### Finding the strain along [001] under uniaxial stress at which ZnNiCu2 (P4/mmm) reaches a target mean nearest-neighbour distance

The task is to tune the strain along [001] under uniaxial stress for ZnNiCu2 (P4/mmm) until its mean nearest-neighbour distance is 2.4990 Å, give or take 0.0020 Å. Each run is a PET-OMAD-S calculation in UPET. The setting is limited to a fixed set. It can take -3, -1.5, 0, +1.5 and +3 %, and nothing in between.

We start at -3 %. The result is 2.5168 Å. The first run used the setting at one end of the range, and its value came out too high. Only settings on one side remain, so 0 % is next. It gives 2.5000 Å. This is within the tolerance. The search ends after two runs.